Here the goal is a volume per atom of 14.1 Å³, to within 0.2 Å³, and the candidates are 13 crystals that contain rhodium. Using PBEsol in VASP 6.6.1, we calculate them one at a time.

Each candidate's mean atomic mass is known in advance, as the table shows:

| candidate | structure | mean atomic mass (u) |
|---|---|---|
| Al3CoNiRh | Immm | 50.25 |
| Be2AlRh3 | P-3m1 | 58.96 |
| GdRh2 | cubic Laves | 121.02 |
| AlCo2Rh | Immm | 61.94 |
| Ni2RhMo | P3m1 | 79.06 |
| TiCo3Rh3Mo | P-4m2 | 78.67 |
| PtRh7 | Fmm2 | 114.43 |
| TiAlCoRh | P4mm | 59.17 |
| Al3CuPtRh | P4mm | 73.75 |
| CoRhMo6 | Pm-3 | 92.19 |
| HfRhBi | half-Heusler | 163.46 |
| TiRh7 | Fm-3m | 96.03 |
| Ni2Rh3Ru | C2/m | 87.86 |

Past results for crystals that contain rhodium point the way, since a higher mean atomic mass in these crystals has mostly come with a larger volume per atom.

We start with Ni2RhMo, which comes out at 12.6 Å³. The value lies below the target. A crystal with a higher mean atomic mass should help, so TiRh7 (96.03 u) is next, giving 13.6 Å³. The last two results, joined by a straight line, reach the target at a mean atomic mass of about 104.52 u. Among the remaining crystals, PtRh7 is nearest with 114.43 u, giving 13.7 Å³. That is too low, so the next pick has a higher mean atomic mass: GdRh2, at 121.02 u. It gives 17.3 Å³. The trail ends here without a match. The pattern in the data points to a mean atomic mass somewhere between 114.43 u and 121.02 u, but no candidate that is still untested lies in that range. Of the crystals we did try, PtRh7 came nearest, with 13.7 Å³.